For RuPbBi2O6 (Pmm2), the pressure giving a lattice parameter b of 6.87 Å within 0.03 Å is located with r2SCAN calculations in the unnamed plane-wave code. Only 0, 4, 8 and 12 GPa are supported as settings for new runs.

At 0 GPa, a value of 7.34 Å is obtained. It is known that pressure usually shortens the lattice parameters. With the current value too high, 4 GPa was therefore chosen next, and 7.14 Å was obtained. Linear estimation from the last two runs gives about 9.4 GPa. The run is made at 8 GPa, the closest available, with the result 6.88 Å. With this, 6.87 Å is matched within the tolerance after three runs, and the search is closed.